### Finding the strain along [001] under uniaxial stress that gives Si2GeO6 (C222) a target minimum direct gap

At which strain along [001] under uniaxial stress does the minimum direct gap of Si2GeO6 (C222) come to 4.601 eV, within 0.009 eV? Calculations with LDA in VASP 6.6.1 answer the question. The data set contains runs at -1.5, 0, +1.5 and +3 % only.

We start at 0 % and obtain 4.668 eV.

That is too high, and one run does not show which way to go, so a second run follows at +3 %. It gives 4.533 eV.

A linear estimate from the last two runs puts the target near +1.5 %. We run at +1.5 %, the closest setting available, and obtain 4.607 eV.

The result is close enough to the target, and no further run is needed.